**Adjustment of share of Al replaced by In to a target density in AlN (zinc blende)**

We determine the share of Al replaced by In for which the density of AlN (zinc blende) comes to 6.145 g/cm³, within 0.200 g/cm³, by a sequence of calculations with r2SCAN in the unnamed plane-wave code. At settings other than 0, 25, 50, 75 and 100 %, no runs could be done.

The calculation at 50 % serves as a starting point and gives 5.514 g/cm³.
As the value is too low and its dependence on the setting is not yet known, a second calculation is performed at 25 %. It yields 4.518 g/cm³.
A straight line through the last two runs reaches the target at about 66 %. The nearest available setting is 75 %, which gives 6.284 g/cm³.
With 6.284 g/cm³ at 75 %, the target of 6.145 g/cm³ is met.